Which of 9 crystals of space group I-4 reaches a minimum direct gap of 1.6 eV, within 0.1 eV? Candidates are calculated one after another with r2SCAN0 in VASP. The calculations used structures previously relaxed with HSE06. Known mean atomic mass for all candidates is listed below.

| candidate | mean atomic mass (u) |
|---|---|
| InB4Sb4P | 67.61 |
| AlGaCu2Se4 | 67.46 |
| Ga4InSb4P | 91.17 |
| GaInCuAgSe4 | 83.98 |
| AlGaAg2Se4 | 78.54 |
| Li2AlGaSe4 | 53.31 |
| AlGaAu2Se4 | 100.82 |
| Al4InSb4P | 74.08 |
| Cu2ZnSnS4 | 54.93 |

In earlier results for crystals of space group I-4, the mean atomic mass and the minimum direct gap mostly move in opposite directions. A candidate with a higher mean atomic mass is therefore expected to have a smaller minimum direct gap.

The search starts with AlGaCu2Se4: minimum direct gap is 2.7 eV. To bring the value down, GaInCuAgSe4 (mean atomic mass 83.98 u, so higher) is tried: 1.9 eV. Linear estimate: mean atomic mass near 90.17 u. The nearest remaining candidate, Ga4InSb4P at 91.17 u, gives 1.6 eV. The result lies within the tolerance, so the search stops at this crystal.